This search looks for the share of Ti replaced by Zr at which the density of TiN (rock salt) comes to 6.5 g/cm³, within 0.1 g/cm³. Each run uses PBEsol in VASP 6.6.1. Only the values 0, 25, 50, 75 and 100 % can be sampled in the calculations.

We start at 25 %. The result is 6.0 g/cm³. The result is below the target. A single run cannot show the direction, so the next run is at 0 %. It gives 5.5 g/cm³. The last two runs, joined by a straight line, point to about 50 %. At 50 %, the nearest available setting, the result is 6.5 g/cm³. This value is close enough to the target. The search is complete after three runs.